The question here is which biaxial strain in the (11-20) plane gives LaB2 (P6/mmm) a density of 6.595 g/cm³, to within 0.020 g/cm³. Calculations with PBEsol, run in VASP, are used to answer it. The possible settings for a run are limited to -1.5, 0, +1.5 and +3 %, so the answer has to be found among these values.

Run 1 is made at 0 %. It gives 6.678 g/cm³. Because stretching a crystal usually lowers its density, a result that is too high tells us which side to search next. The protocol takes +3 % and obtains 6.484 g/cm³. A straight line through the last two runs reaches the target at about +1.3 %. The nearest available setting is +1.5 %, which gives 6.593 g/cm³. The deviation from the target is now within the tolerance. The search therefore ends after three runs.